### Setting the mean nearest-neighbour distance of YScGaAu (P-43m) through adjustment of the pressure

Using UPET with PET-MAD-S 1.6, a series of runs is made to locate the pressure at which the mean nearest-neighbour distance of YScGaAu (P-43m) matches 2.9345 Å to within 0.0040 Å. Runs may be carried out at 0, 1.5, 3 and 6 GPa, and at no other settings.

A first calculation at 0 GPa returns 3.0046 Å. It is known that pressure usually brings the atoms closer together. With the present value too high, the search therefore moves to 1.5 GPa, which returns 2.9854 Å.

A straight line through the last two runs reaches the target at about 5.5 GPa. The nearest available setting is 6 GPa, which gives 2.9339 Å. This is within tolerance of the target, so the search ends here.